**Which of the crystals of space group Imm2 has the wanted bulk modulus**

This entry searches 9 crystals of space group Imm2 for one whose bulk modulus is 24 GPa to within 3 GPa. Candidates are calculated one after another with PBEsol, using VASP.

Earlier calculations give the volume per atom of each candidate, as listed in the table below.

```
candidate  volume per atom (Å³)
CuSi2P3                    17.7
AuSi2P3                    18.9
AlGaTeS2                   25.0
Mg3Se2S                    24.9
AlGa2As2P                  21.9
In2Se2S                    27.7
Si9Ge                      20.3
AlIn2AsN2                  17.1
AgSi2P3                    19.1
```

Earlier results for crystals of space group Imm2 point to a tendency for the bulk modulus to be lower when the volume per atom is larger, and the search makes use of this.

The calculation for AlGaTeS2, the first candidate, yields a bulk modulus of 28 GPa. Since the result lies above the target, the next candidate should have a larger volume per atom. The crystal In2Se2S, with 27.7 Å³, gives 24 GPa. This result lies within the tolerance, and the crystal is the one sought.